Biaxial strain in the (0001) plane as a control parameter for the mean nearest-neighbour distance of Ge2Sb2Te5 (P-3m1)

The target is a mean nearest-neighbour distance of 2.9878 Å for Ge2Sb2Te5 (P-3m1), with an accepted deviation of 0.0010 Å. The required biaxial strain in the (0001) plane is found from a series of rev-vdW-DF2 calculations in Quantum ESPRESSO 7.5. The available settings are limited to -1, -0.5, 0, +0.5 and +1 %, and no runs are possible at other values.

A first calculation at 0 % yields 3.0005 Å. Because stretching a crystal usually moves its atoms apart and the current value is too high, −1 % is chosen for the next run. It yields 2.9884 Å. This is within the tolerance around the target of 2.9878 Å, and the search is ended after two runs.